This report tracks a search: we vary the biaxial strain in the (100) plane for GaCuSe2 (Pmn2_1) until its mean nearest-neighbour distance reaches 2.366 Å within 0.001 Å, calculating with LDA in VASP. We restrict the search to -1, 0, +1 and +2 %, since the setup allows runs at these settings only.

We begin with a run at 0 %, which gives 2.346 Å. The result so far is too low. Since stretching a crystal usually moves its atoms apart, the search moves to +2 %, which gives 2.366 Å. This is within the tolerance, so the search ends.